# Progress on adjusting thickness of a hydrogen-capped film with (11-20) faces to bring the electron affinity of SiGe3 (R3m) to a target value

At which thickness of a hydrogen-capped film with (11-20) faces does SiGe3 (R3m) reach an electron affinity of 3.03 eV, within 0.03 eV? We settle this with r2SCAN calculations done in VASP. Only the settings 4, 6, 7.9 and 9.9 Å are available for runs.

The search begins at 9.9 Å, with a result of 3.31 eV.

The first run already used the setting at the end of the range, and its value came out too high. Only settings on one side remain, so the next run used 6 Å, which gave 3.03 eV.

The value is within the tolerance, and we stopped the search at this point, after two runs in total.